### Finding a crystal of the right minimum direct gap among crystals that contain lanthanum

Among 10 crystals that contain lanthanum, we look for one whose minimum direct gap is 1.7 eV, allowing 0.1 eV. Each candidate's minimum direct gap is calculated in turn using PW91 in Quantum ESPRESSO 7.5. The calculations use crystal structures that had already been relaxed with another method, PBE.

Each candidate's mean atomic mass is known already. These values are listed below.

| candidate | mean atomic mass (u) |
|---|---|
| La2I3Br3 (P-6) | 112.28 |
| La4S3N2 (Pnnm) | 75.54 |
| La4Te3N2 (Pnnm) | 107.38 |
| LaLuAl2O6 (I-42m) | 46.38 |
| LaBO3 (P2_1/m) | 39.54 |
| LaSc2BO6 (R32) | 33.56 |
| LaIn2BO6 (R32) | 47.54 |
| La3NbO7 (Cmcm) | 56.51 |
| BaLa3Sb3S (P-6m2) | 118.93 |
| LaScAl2O6 (P-3m1) | 33.38 |

To decide which candidate to try, we rely on earlier results for crystals that contain lanthanum, in which those with a higher mean atomic mass mostly have a smaller minimum direct gap.

The first candidate is BaLa3Sb3S, whose minimum direct gap comes out at 1.1 eV. Since the result is below the target, we turn to a crystal with a lower mean atomic mass, namely La4Te3N2 (107.38 u). It gives 0.7 eV. With La4Te3N2, the value moved away from the target instead of towards it, which shows that the mean atomic mass is not the only factor. We continue the search. Since the result is below the target, we turn to a crystal with a lower mean atomic mass, namely La4S3N2 (75.54 u). It gives 1.7 eV. This is the crystal we were looking for, so the search ends here after three runs.